Choice of thickness of a film with (11-20) faces for a target mean nearest-neighbour distance of Si2GeC (R3m)

For Si2GeC (R3m), the thickness of a film with (11-20) faces giving a mean nearest-neighbour distance of 1.987 Å (within 0.001 Å) is determined by PET-MAD-S 1.6 calculations in UPET. The available settings are limited to 5, 6.7, 8.4 and 10 Å.

Starting at 8.4 Å, the result is 2.000 Å. The result exceeds the target, but one run cannot show the direction. A second run, at 5 Å, yields 1.982 Å. The results at 5 Å and 8.4 Å bracket the target. A run at 6.7 Å, between them, gives 1.987 Å. This satisfies the target within tolerance, and the search ends.

The table lists every run above in the order carried out.

```
thickness (Å)	mean nearest-neighbour distance (Å)
8.4	2.000
5	1.982
6.7	1.987
```